The mean nearest-neighbour distance of MoSe2 (single layer) should come to 2.543 Å, within 0.001 Å. Calculations in UPET with PET-MAD-S 1.6 show at which biaxial strain in its plane this happens. Runs are possible only at -1.5, 0, +1.5 and +3 %.

The first run, at 0 %, gives 2.539 Å. The value so far is too low. Since stretching a crystal usually moves its atoms apart, the next run uses +3 %. It gives 2.547 Å. The linear estimate from the last two runs is about +1.5 %. We run at +1.5 %, the closest available setting, and get 2.543 Å. That is within the tolerance. The search ends after three runs.